### Screening crystals of four elements for a specified longitudinal speed of sound

Problem: 11 crystals of four elements are candidates for a longitudinal speed of sound of 6.25 km/s, within 0.10 km/s. We calculate them one by one with PBE in Quantum ESPRESSO 7.5. Start from mean nearest-neighbour distance, known for each candidate from earlier calculations.

| candidate | mean nearest-neighbour distance (Å) |
|---|---|
| ScV2BrN2 (P-6m2) | 2.1127 |
| AlGa2As2P (Imm2) | 2.4228 |
| BaSrSO (P4/mmm) | 2.8910 |
| MgZnCdS3 (P3m1) | 2.4277 |
| Zn6Te4SeS (C222) | 2.5453 |
| Na2LiAlF6 (Fm-3m) | 2.0188 |
| Mg4SiSnO8 (F-43m) | 1.8878 |
| WMoSiC (Pmm2) | 2.2904 |
| La6AlInN2 (Fm-3m) | 2.7729 |
| Li2TaSbO6 (R-3) | 1.9787 |
| Mg4Al6SO12 (I-43m) | 1.8474 |

Use the trend found earlier for crystals of four elements: a larger mean nearest-neighbour distance mostly means a lower longitudinal speed of sound.

1. First, Li2TaSbO6. Its longitudinal speed of sound comes out as 6.70 km/s.
2. The result is above the target, so we move to a larger mean nearest-neighbour distance and take ScV2BrN2, at 2.1127 Å. Result: 6.63 km/s.
3. A straight line through the last two results puts the target at a mean nearest-neighbour distance of about 2.8401 Å. Of the crystals left, BaSrSO comes nearest (2.8910 Å), and it gives 4.72 km/s.
4. The last two results, on a straight line, meet the target at a mean nearest-neighbour distance of about 2.2675 Å. Nearest among those left: WMoSiC, 2.2904 Å, giving 6.23 km/s.

The search ends here: this crystal is the one sought, after four runs.